# Finding a target formation energy among crystals of space group P4/mbm

To find a crystal with a formation energy of -2.59 eV/atom, within 0.09 eV/atom, candidates from a set of 9 crystals of space group P4/mbm are calculated one by one. The calculations use PBE in VASP.

The following table collects the mean nearest-neighbour distance of the candidates, as found in earlier calculations.

```
candidate  mean nearest-neighbour distance (Å)
Ge2Sn3                                    3.04
Na2HCl                                    2.50
Tl2HCl                                    2.77
K3CrF7                                    2.17
La2InNi2                                  2.82
RbTlF4                                    2.35
Rb2HCl                                    3.06
Sr2HfRuO6                                 2.15
K2HCl                                     2.90
```

Among crystals of space group P4/mbm, earlier results suggest that a larger mean nearest-neighbour distance mostly goes with a higher formation energy. The search uses this to choose the next candidate.

1. The first candidate is La2InNi2, and its formation energy comes out as -0.46 eV/atom.
2. That is above the target. The next candidate therefore has a smaller mean nearest-neighbour distance: Sr2HfRuO6, at 2.15 Å, which gives -2.60 eV/atom.

The search stops here, since this crystal is the one that was looked for.